## Searching crystals of space group I-4m2 that contain phosphorus for a wanted band gap

This search covers 9 crystals of space group I-4m2 that contain phosphorus. The target is a band gap of 0.384 eV, within 0.050 eV. We run r2SCAN in VASP for one candidate at a time. The table below shows the volume per atom for each candidate. These values come from earlier calculations.

```json
[
  {"candidate": "GaInAsP", "volume per atom (Å³)": 24.2},
  {"candidate": "Ga3AsP2", "volume per atom (Å³)": 21.0},
  {"candidate": "B3AsP2", "volume per atom (Å³)": 12.3},
  {"candidate": "In5SbP4", "volume per atom (Å³)": 27.5},
  {"candidate": "In3P2N", "volume per atom (Å³)": 21.9},
  {"candidate": "In3As2P", "volume per atom (Å³)": 27.5},
  {"candidate": "Ga2InP3", "volume per atom (Å³)": 22.0},
  {"candidate": "Al3AsP2", "volume per atom (Å³)": 21.2},
  {"candidate": "In3AsP2", "volume per atom (Å³)": 26.6}
]
```

This rule holds for crystals of space group I-4m2 that contain phosphorus in earlier results: if the volume per atom is larger, the band gap is mostly smaller. It guides the search.

For Ga3AsP2, the first candidate, the band gap is 1.745 eV. The value is above the target. So the next crystal should have a larger volume per atom. In5SbP4 has 27.5 Å³, and it gives 0.427 eV. This is the crystal we were looking for.